Which of 9 crystals that contain zinc has a band gap of 1.177 eV, within 0.080 eV? The band gap is calculated for one candidate at a time with PBE+D3(BJ) in Quantum ESPRESSO 7.5. PBEsol was used for the preceding structure relaxation.

Each candidate is listed below with its mean atomic mass, which is already known.

| candidate | structure | mean atomic mass (u) |
|---|---|---|
| MgZnO2 | Pmn2_1 | 30 |
| MgZnCdO3 | P3m1 | 42 |
| Ba2ZnHgO4 | P4/mmm | 76 |
| ZnF2 | rutile | 34 |
| BaZn2As2 | I4/mmm | 84 |
| MgZn5O6 | R3 | 37 |
| ZnSnN2 | R3m | 53 |
| ZnO | wurtzite | 41 |
| Zn3CdO4 | Pm | 47 |

Among crystals that contain zinc, those with a higher mean atomic mass mostly have a smaller band gap. The search uses this as a guide.

Starting with ZnO gives 0.826 eV. This is too low. A crystal with a lower mean atomic mass is next: ZnF2, with 34 u. It gives 3.580 eV. This is too high. A crystal with a higher mean atomic mass is next: MgZn5O6, with 37 u. It gives 1.226 eV. This crystal is the match. The search took three runs.